Which of 14 crystals of two elements had a maximum zone-centre phonon frequency without LO shift of 110.70 cm⁻¹, within 10.00 cm⁻¹? To find out, we calculated the maximum zone-centre phonon frequency without LO shift of one candidate at a time, using SevenNet-l3i5 in SevenNet.

Earlier calculations had given us the mean nearest-neighbour distance for each candidate. The table below lists them.

```json
[
  {"candidate": "PtP2 (C2/c)", "mean nearest-neighbour distance (Å)": 2.2573},
  {"candidate": "Ta2Br (C2/m)", "mean nearest-neighbour distance (Å)": 2.7680},
  {"candidate": "SiGe (Pmma)", "mean nearest-neighbour distance (Å)": 2.3987},
  {"candidate": "VMn (CsCl type)", "mean nearest-neighbour distance (Å)": 2.4899},
  {"candidate": "Ge7C (P-43m)", "mean nearest-neighbour distance (Å)": 2.2359},
  {"candidate": "LaTe (rock salt)", "mean nearest-neighbour distance (Å)": 3.2459},
  {"candidate": "WGe2 (I4/mmm)", "mean nearest-neighbour distance (Å)": 2.6966},
  {"candidate": "ZnNi3 (Cu3Au type)", "mean nearest-neighbour distance (Å)": 2.5245},
  {"candidate": "Si3Sn7 (R3m)", "mean nearest-neighbour distance (Å)": 2.6695},
  {"candidate": "AlPt2 (P6_3/mmc)", "mean nearest-neighbour distance (Å)": 2.5934},
  {"candidate": "Sc3Tl (Cu3Au type)", "mean nearest-neighbour distance (Å)": 3.1995},
  {"candidate": "Ni2Ir3 (C2/m)", "mean nearest-neighbour distance (Å)": 2.5961},
  {"candidate": "Ni3Pd (Pmmn)", "mean nearest-neighbour distance (Å)": 2.5013},
  {"candidate": "RuTe2 (Pa-3)", "mean nearest-neighbour distance (Å)": 2.6757}
]
```

Our choice was guided by earlier results for crystals of two elements. In those, a larger mean nearest-neighbour distance had mostly come with a lower maximum zone-centre phonon frequency without LO shift.

The search started with RuTe2. The calculation gave 191.45 cm⁻¹. The last value was too high, so we looked for a larger mean nearest-neighbour distance. With 2.7680 Å, Ta2Br fit, and it gave 159.80 cm⁻¹. This was too high, so next we chose a crystal with a larger mean nearest-neighbour distance: Sc3Tl, whose mean nearest-neighbour distance is 3.1995 Å. It gave 200.03 cm⁻¹. Here the rule of thumb failed: the result for Sc3Tl was further from the target than before. Other things besides the mean nearest-neighbour distance played a part, so we went on. Since the value was too high, the next candidate needed a larger mean nearest-neighbour distance. We took LaTe (3.2459 Å), which gave 116.75 cm⁻¹. That was close enough, and we had found the crystal we were after.